## The volume per atom of MgCuSb (half-Heusler) as a function of biaxial strain in the (001) plane, with a search for a target value

Using PBEsol in VASP, I searched for the biaxial strain in the (001) plane that gives MgCuSb (half-Heusler) a volume per atom of 19.725 Å³, within 0.030 Å³. The available settings are -1.5, -0.75, 0, +0.75 and +1.5 %, and I have no runs between them.

I start at 0 %, which gives 19.539 Å³.

The last result was too low. Since stretching a crystal usually gives it more volume, the target lies toward +0.75 %, and that run gave 19.710 Å³. With this, the search is done. The result is within the tolerance, and it took two runs.